Target: a mean nearest-neighbour distance of 3.012 Å for Th3Al2 (P4/mbm), to within 0.004 Å. Variable: biaxial strain in the (001) plane. Calculations: r2SCAN, the unnamed code. Calculations are available only at -1.5, 0, +1.5 and +3 %.

At 0 %, the calculation yields 3.034 Å.

It is known that stretching a crystal usually moves its atoms apart. As the value so far is too high, the search continued with -1.5 %. The result was 3.010 Å. This meets the target within the tolerance. No further runs were made.